This section describes how I searched 15 crystals of space group Cm that contain sulfur for a maximum zone-centre phonon frequency without LO shift of 375.1 cm⁻¹ (within 4.0 cm⁻¹), computing the maximum zone-centre phonon frequency without LO shift for each candidate in turn with PET-MAD-S 1.6+D3(BJ) in UPET.

For reference, the candidates and their mean nearest-neighbour distance, known from earlier calculations, are:

```
candidate   mean nearest-neighbour distance (Å)
WMoTe2S2                                 2.5113
ZrHf3Se7S                                2.6258
Ga3Se2S                                  2.4024
In3TeSeS                                 2.6199
In4Se3S                                  2.5986
Sb4Te3S3                                 2.7607
Ga5InS6                                  2.3432
In3Se2S                                  2.5831
Zn4TeSeS2                                2.3784
TiPt2Se4S2                               2.4384
Hg5PbSe3S3                               2.5949
NbReMoS6                                 2.4024
Zn6Te5S                                  2.5273
PtSn3Se2S6                               2.5208
In3SbSe4S2                               2.6378
```

Among crystals of space group Cm that contain sulfur, a larger mean nearest-neighbour distance has mostly gone with a lower maximum zone-centre phonon frequency without LO shift in earlier results, and I chose candidates accordingly.

For the first candidate, In3SbSe4S2, the calculation gives 304.1 cm⁻¹. To raise the result, I turned to TiPt2Se4S2, which has a smaller mean nearest-neighbour distance of 2.4384 Å. Its result is 350.0 cm⁻¹. Because this is too low, I picked Zn4TeSeS2 next, with a smaller mean nearest-neighbour distance (2.3784 Å). The calculation yields 313.9 cm⁻¹. The result for Zn4TeSeS2 moved away from the target, contrary to the rule of thumb, so the mean nearest-neighbour distance is clearly not the only factor. I continued the search from here. Since the result falls short of the target, the next candidate has a smaller mean nearest-neighbour distance. I took Ga5InS6 (2.3432 Å) and obtained 374.0 cm⁻¹. The search therefore ends here, with this crystal as the one sought.